**Adjusting strain along [1-100] under uniaxial stress to obtain a given density for HfTaSnTe6 (P3m1)**

Using CP2K with rev-vdW-DF2, I determine at which strain along [1-100] under uniaxial stress the density of HfTaSnTe6 (P3m1) is 7.434 g/cm³, to within 0.009 g/cm³. The protocol allows runs at -3, -1.5, 0, +1.5 and +3 % and at no other settings.

The first run, at 0 %, gives 7.377 g/cm³. So far the value is too low. It is known that stretching a crystal usually lowers its density. I therefore choose -3 % as the next setting and obtain 7.482 g/cm³. A straight line through the last two runs reaches the target at about -1.6 %. The nearest available setting is -1.5 %, which gives 7.432 g/cm³. This is within the tolerance, so I stop here.

The table below lists all runs described above, in the order in which I made them.

| strain (%) | density (g/cm³) |
|---|---|
| 0 | 7.377 |
| -3 | 7.482 |
| -1.5 | 7.432 |